We looked for a crystal among 9 crystals of four elements whose volume per atom is 9.34 Å³, with a tolerance of 1.00 Å³. Each candidate was calculated in turn with r2SCAN in VASP. Here is the mean atomic mass of each candidate, which is known before the search starts.

```
candidate,structure,mean atomic mass (u)
Ti3NbSi4Ge4,C2,53.28
Cd2CuAg3I8,C2,116.23
Sb2TeSeS,Cc,96.43
AlGaIn2Sb4,P-4m2,101.67
Cs2CdPbBr6,P4/mmm,106.49
HfSi2GeO8,I-4m2,36.27
Ca2SnPBr3,P4/mmm,67.08
Sc2Ga2InN5,R3m,41.42
MgZnPbSe3,P3m1,88.97
```

Previous results for crystals of four elements suggest that the mean atomic mass and the volume per atom tend to rise together: a higher mean atomic mass mostly means a larger volume per atom. We let this guide our choice.

1. The first candidate is Cd2CuAg3I8, and its volume per atom comes out as 37.09 Å³.
2. The result is too high. HfSi2GeO8, with a mean atomic mass of 36.27 u, is a candidate with a lower mean atomic mass, and it gives 10.03 Å³.

Since this is within the tolerance of the target, we can stop here.